### Step by step: choosing the share of Sn replaced by Al for a wanted lattice parameter a in Sn (I4_1/amd)

In this example, the question is at which share of Sn replaced by Al the lattice parameter a of Sn (I4_1/amd) reaches 5.8678 Å, within 0.0050 Å. To answer it, we run calculations with PET-MAD-S 1.6 in UPET 0.3.1. In this tutorial, the only settings we can run are 0, 3.12, 6.25 and 12.5 %.

The first calculation, at 12.5 %, gives 5.7855 Å. With the first run at the end of the range and its value too low, the settings on one side are all that is left. The run with 6.25 % gives 5.8292 Å. Next, we draw a straight line through the last two points. It meets the target near 0.7 %, so we run at 0 %, the closest setting, and get 5.8779 Å. The target lies between the results at 0 % and 6.25 %, so the next run is at 3.12 %, between the two. It gives 5.8536 Å. Neighbouring settings 0 % and 3.12 % bracket the target of 5.8678 Å, yet neither comes within the tolerance, so no setting works here. Of the two, 0 % comes closest, giving 5.8779 Å. Drawing a straight line between the two results, we would reach the target at about 1.3 %.

For reference, here are all the runs from this walkthrough, listed in the order they were carried out.

```
share replaced (%)   a (Å)
12.5                5.7855
6.25                5.8292
0                   5.8779
3.12                5.8536
```